The aim is to find the share of Y replaced by La at which the lattice parameter a of YAl2 (cubic Laves) reaches 5.55 Å, to within 0.01 Å. The lattice parameter a is calculated with PET-OMAD-S in UPET. Calculations are available only at the following settings: 0, 25, 50, 75 and 100 %.

The search begins at 75 %, which gives 5.64 Å.

The value is too high. As a single run gives no direction, a second is made at 25 %, giving 5.56 Å. This value is acceptable, being within the tolerance, and the search concludes with two runs in all.